Finding the pressure that gives SiO2 (rutile) the wanted elastic constant C33

For SiO2 (rutile), I'm looking for the pressure that gives an elastic constant C33 of 760.7 GPa ± 2.0 GPa, using PBEsol in Quantum ESPRESSO. The settings we could run are 0, 2, 4 and 8 GPa. Nothing in between was computed.

Starting point 0 GPa, result 715.5 GPa. First run: an extreme setting, and the value is too low. There is nothing further out in that direction, so the search moves the other way. 2 GPa gives 726.5 GPa. A straight line through the last two runs reaches the target at about 8.2 GPa. The nearest available setting is 8 GPa, which gives 759.4 GPa. This one is inside the tolerance, and the search ends with three runs.

For reference, these are all the runs from this search, in the order they were carried out.

| pressure (GPa) | C33 (GPa) |
|---|---|
| 0 | 715.5 |
| 2 | 726.5 |
| 8 | 759.4 |